At which biaxial strain in the (001) plane does the density of Ge3C (P2/m) reach 5.520 g/cm³, within 0.010 g/cm³? Calculations with r2SCAN in the unnamed code are used to answer this question. Within this study, a crystal can be computed at -1.2, 0, +1.2 and +2.4 % only.

Starting at 0 % gives a value of 5.442 g/cm³. It is well established that stretching a crystal usually lowers its density. As the current result was too low, the setting -1.2 % was the sensible next choice, and it returned 5.527 g/cm³. That is close enough to the target of 5.520 g/cm³, so the search stops after two runs.